At which biaxial strain in the (10-10) plane does the in-plane stress of Ta2NbN3 (P-6) come to 11.60 GPa, within 1.00 GPa? This was answered with PBEsol calculations in VASP. Runs were possible only at -2, -1, +1 and +2 %.

The first run, at -1 %, gave -6.61 GPa. The value so far was too low. Since more stretching needs more tensile stress, the next run used +1 %, which gave 6.19 GPa. The last two results, joined by a straight line, pointed to about +1.8 %. The nearest setting was +2 %, which gave 11.94 GPa. This was within the tolerance, and the search for 11.60 GPa ended after three runs.